The minimum direct gap of LiLaHfTiO6 (F-43m) is to reach 3.90 eV, within 0.01 eV, by a suitable choice of pressure. Calculations with HSE06 in VASP find it. Structures: relaxed with PBE before the calculations reported here. Only the settings 0, 2.5, 5 and 10 GPa can be used for runs.

Run 1, at 0 GPa, gives 3.86 eV. An end setting was used first and its value is too low. Only one side is left to search, and 5 GPa comes next, with 3.94 eV. A linear estimate gives about 2.5 GPa. The nearest setting that can be run is 2.5 GPa. It gives 3.90 eV. The result meets the target 3.90 eV within the tolerance, so no further run is needed.